At which biaxial strain in the (001) plane does the minimum direct gap of Mg5ZnO6 (C2/m) reach 3.61 eV, within 0.02 eV? We answer this with PBE calculations in VASP. Runs are possible only at -1, 0, +1 and +2 %.

At -1 %, the first run gives 3.85 eV.

The starting setting was at the edge of the range, and its value is too high. So the search can only move one way. Next is 0 %, with a result of 3.76 eV.

A straight line through the last two runs reaches the target at about +1.7 %. The nearest available setting is +2 %. It gives 3.47 eV.

From a straight line through the last two points, the target lies at about +1.0 %. The run at +1 % gives 3.61 eV.

This lies within the tolerance. The search stops here, after four runs.

Table of all runs, in the order carried out:

| strain (%) | minimum direct gap (eV) |
|---|---|
| -1 | 3.85 |
| 0 | 3.76 |
| 2 | 3.47 |
| 1 | 3.61 |